At what pressure does Cd (hcp) reach a lattice parameter a of 2.929 Å, to within 0.001 Å? Calculations with MS2 in VASP 6.6.1 answer this. We can run calculations at 0, 1, 2 and 3 GPa and at no other settings.

A first calculation at 0 GPa yields 2.950 Å. As pressure usually shortens the lattice parameters, and the result so far is too high, 2 GPa is tried next. It yields 2.934 Å. The linear estimate based on the last two results is about 2.6 GPa, so the next run is at 3 GPa, the nearest available setting. It gives 2.930 Å. That is close enough to the target of 2.929 Å, and the search stops after three runs.